This page records a search for the share of Ni replaced by Pd that brings the volume per atom of Ni3C (R-3c) to 12.40 Å³ (tolerance 0.20 Å³), using PBEsol as implemented in the unnamed code. Only the following settings can be computed: 0, 16.7, 50, 83.3 and 100 %.

At 16.7 %, the initial calculation yields 10.08 Å³. Being below the target, the first value does not by itself indicate how to proceed, so 83.3 % is tried next and gives 12.30 Å³. This value meets the target within the tolerance, and the search is therefore complete.